This search asks which pressure gives Na (bcc) a density of 1.65 g/cm³, within 0.03 g/cm³. The calculations are done with PBEsol in the unnamed plane-wave code. Runs can be done at 0, 2, 4 and 8 GPa, but not at any setting in between or beyond.

The first run, at 0 GPa, gives 1.05 g/cm³.
The value we have is too low, and we know that pressure raises the density. That points us to 4 GPa. This run gives 1.41 g/cm³.
Drawing a straight line through the last two points puts the target near 6.7 GPa, so we run at 8 GPa, the closest setting available, and get 1.64 g/cm³.
This result is close enough, so no further runs are needed.